# Tuning the band gap of Ta3NbO10 (Amm2) through the strain along [100] under uniaxial stress

The task was to set the strain along [100] under uniaxial stress so that Ta3NbO10 (Amm2) had a band gap of 4.15 eV, within 0.01 eV. Calculations with HSE06 in the unnamed plane-wave code answered it. The geometries came from an earlier relaxation with PBEsol. We could run the calculations at 0, +0.5, +1 and +1.5 % and at no other settings.

At +0.5 %, the first run gave 4.17 eV.

That was too high. One run did not show which way to go, so we tried 0 %. It gave 4.21 eV.

That moved away from the target. So the next run was at +1.5 %, on the other side. It gave 4.11 eV.

A straight line through the last two runs reached the target at about +0.90 %. The nearest available setting was +1 %. It gave 4.14 eV.

That met the tolerance. The search was over after four runs.